For FeNi (P4/mmm), we search for the pressure that gives a volume per atom of 10.81 Å³, within 0.05 Å³. Each run uses PBE in GPAW 26.7.0. We can run the calculations only at 0, 5, 10 and 20 GPa.

At 0 GPa, the first calculation yields 11.36 Å³.

So far the result is too high. We know that pressure lowers the volume per atom, so the next run uses 10 GPa and gives 10.83 Å³.

The result falls within the tolerance, and we stop after two runs.